Finding the share of Si replaced by Sn at which SiO2 (P6_3/mmc) reaches a target lattice parameter a

The task is to find the share of Si replaced by Sn at which SiO2 (P6_3/mmc) has a lattice parameter a of 5.895 Å, to within 0.050 Å. Calculations with HSE06, performed in VASP, provide the answer. Calculations can be carried out only at the following settings: 0, 25, 50, 75 and 100 %.

The first run, at 100 %, gives 6.227 Å. An initial value above the target, obtained at the limit of the range, left settings on only one side to try. Next was 50 %: 5.726 Å. A linear estimate from the last two runs places the target near 67 %. We therefore run at 75 %, the closest setting available, and obtain 5.924 Å. The target of 5.895 Å is reached at 75 %, with 5.924 Å, after three runs in total.